Search among crystals that contain silicon for a given longitudinal speed of sound

Task: among 11 crystals that contain silicon, find one with a longitudinal speed of sound of 7.3 km/s (tolerance 0.1 km/s). Method: PET-OMAD-S, in UPET, one candidate per run.

The mean atomic mass of each candidate is already known:

| candidate | mean atomic mass (u) |
|---|---|
| ZnCu2SiSe4 (I-42m) | 67.1 |
| VWSi4 (C2/m) | 57.9 |
| Si8GeSn3 (C2) | 54.5 |
| Si4GeSn3 (Cmm2) | 67.6 |
| Ti2SiGe (C2/m) | 49.1 |
| Zn2SiSnBi4 (I-4) | 139.2 |
| TiBeSi (P6_3/mmc) | 28.3 |
| Si7Ge (P3m1) | 33.7 |
| ZrTiV2Si4 (Pm) | 44.2 |
| TaSi5Ge6 (Pmm2) | 63.1 |
| Si8Ge2SnC (C2) | 41.7 |

In earlier results for crystals that contain silicon, the longitudinal speed of sound is mostly lower where the mean atomic mass is higher. This is used to select among the candidates. Run 1, ZnCu2SiSe4: 4.5 km/s. The result falls short of the target. Next: TiBeSi, whose mean atomic mass is lower (28.3 u). Result: 7.8 km/s. The last two results, joined by a straight line, place the target near a mean atomic mass of 34.2 u. Si7Ge, with 33.7 u, comes nearest and gives 7.3 km/s. The target is 7.3 km/s, and this crystal meets it. Total: three runs.